**Searching among crystals that contain indium for a given minimum direct gap**

Which of 10 crystals that contain indium has a minimum direct gap of 2.00 eV, to within 0.10 eV? The minimum direct gap is calculated with r2SCAN0 in VASP, one candidate at a time. It should be borne in mind that the atomic positions and cell shapes come from a prior relaxation with PBEsol.

The known mean atomic masses of the candidates are these.

| candidate | structure | mean atomic mass (u) |
|---|---|---|
| Sc3InN4 | Cmmm | 38.21 |
| Al2GaInO6 | P-6m2 | 33.45 |
| Sc3InN4 | Pm-3m | 38.21 |
| YV2InO8 | I-4 | 36.13 |
| InAlSb2 | Pmc2_1 | 96.33 |
| Sc2GaInO6 | P-6m2 | 37.04 |
| LaAl2InO6 | R32 | 40.37 |
| GaInAs2 | P-4m2 | 83.60 |
| Y2GaInO6 | P-6m2 | 45.83 |
| GaIn3N4 | P-43m | 58.78 |

For crystals that contain indium, earlier results indicate that the minimum direct gap is mostly smaller where the mean atomic mass is higher. We let this steer the search.

For the first candidate, Sc3InN4 (Pm-3m), we obtain a minimum direct gap of 2.78 eV.

Too high, so a higher mean atomic mass is wanted. We take GaIn3N4 (58.78 u), which yields 1.93 eV.

That matches the target of 2.00 eV, so this crystal is the one sought.